# Which biaxial strain in its plane gives InSbTeSe2 (single layer) the wanted minimum direct gap

The question for InSbTeSe2 (single layer) is which biaxial strain in its plane gives a minimum direct gap of 0.266 eV within 0.005 eV. Runs with PBE+D3 in CP2K 2026.2 settle it. Calculations can be done at 0, +0.5, +1 and +2 % only, which sets the resolution of the answer.

A first run at 0 % yields 0.215 eV. Run one was made at the edge of the available settings. Its value was too low, which leaves settings on one side only. Setting +1 % comes next and gives 0.268 eV.

With 0.268 eV at +1 %, the target of 0.266 eV is met after two runs. Between the calculated points, 0.266 eV itself would fall at roughly +0.962 %.